The aim is to find the biaxial strain in the (100) plane at which the band gap of Mg3CdF8 (Cmmm) reaches 6.887 eV, within 0.008 eV. This is determined with HSE06@PBE calculations in GPAW. The geometries were taken from earlier relaxations with PBEsol. Runs are available at -1.5, 0, +1.5 and +3 % and at no intermediate or further settings.

The first run, at -1.5 %, gives 7.054 eV. With the first run at the edge of the range giving too high a value, the search could only move in one direction. +1.5 % was therefore used next and gave 6.953 eV. Drawing a straight line through the last two points puts the target near +3.5 %. The run at +3 %, the nearest available setting, gives 6.887 eV. The result is within the tolerance, which ends the search. In total, three runs were needed.